## Exercise: choosing from crystals that contain calcium by formation energy

The exercise asked which of 14 crystals that contain calcium had a formation energy of −0.68 eV/atom, within 0.10 eV/atom. The formation energy was calculated with LAK in VASP, one candidate at a time.

Before the search, we gathered the mean nearest-neighbour distance of each candidate from earlier calculations:

```
candidate,structure,mean nearest-neighbour distance (Å)
Ca2HN,P-3m1,2.48
CaSi2,P6/mmm,2.60
CaAg2IN,P4/mmm,2.55
Ca2ZrSnO6,Fm-3m,2.20
Ca2LaGeP,P4mm,2.82
CaHF,half-Heusler,2.36
Ca2LaSiP,P4mm,2.80
Ca6SiGeN2,Fm-3m,2.61
Ca2TiSnO6,Fm-3m,2.12
Ca2WTeO8,I-4,1.93
Sr2CaAsBr3,P4/mmm,3.07
CaAl2,cubic Laves,2.98
Cs4CaPb3Br12,Im-3m,3.17
CaZr2PbO6,P4/mmm,2.24
```

Among crystals that contain calcium, earlier results showed that the formation energy was mostly higher where the mean nearest-neighbour distance was larger. The search followed this trend.

A first run was made for CaHF, giving −2.50 eV/atom. Since the value was below the target, the search moved to a larger mean nearest-neighbour distance with CaAl2, at 2.98 Å, which gave −0.34 eV/atom. The linear estimate from the last two runs was a mean nearest-neighbour distance of about 2.88 Å. Among the crystals left, Ca2LaGeP, at 2.82 Å, was nearest, and its calculation gave −0.56 eV/atom. A straight line through the last two results put the target at a mean nearest-neighbour distance of about 2.73 Å. Of the remaining candidates, Ca2LaSiP came nearest, at 2.80 Å, and gave −0.49 eV/atom. Contrary to the rule of thumb, the value for Ca2LaSiP lay further from the target, which showed that mean nearest-neighbour distance alone did not decide the outcome. We continued. Being too high, the result led to the choice of Ca6SiGeN2, a crystal with a smaller mean nearest-neighbour distance of 2.61 Å, which yielded −0.71 eV/atom. The result was within the tolerance of the target, which identified this crystal as the one sought.